For Si (P6_3/mmc), the band gap depends on the thickness of a hydrogen-capped film with (10-11) faces. The aim is to find the setting that gives 2.30 eV within a tolerance of 0.06 eV, and TASK calculations in VASP 6.6.1 are used for this. The crystal structures had been relaxed with HSE06 before these calculations were made. It is assumed that runs are possible at 4.4, 7.3, 10.3 and 13.2 Å and at no other settings.

The search is begun at 7.3 Å, where 1.59 eV is found. This is too low, and from a single run the direction of the next step cannot be known. A second run is therefore made at 4.4 Å, giving 2.31 eV. Since this lies within the tolerance, no further run is needed.